The question here is which strain along [001] under uniaxial stress brings the band gap of RbKHgO2 (I4mm) to 4.24 eV, within 0.01 eV. We answer it with PBE0@PBE calculations in GPAW. The crystal structures were relaxed beforehand with PBE, a different method from the one used for these values. The possible settings are -2.4, -1.2, 0, +1.2 and +2.4 %. Runs at other values are not an option.

At 0 %, the first calculation comes out at 4.29 eV.

That lies above the target. To see which way to go, a second run is made at +1.2 %, and it gives 4.25 eV.

That is close enough, and the search ends.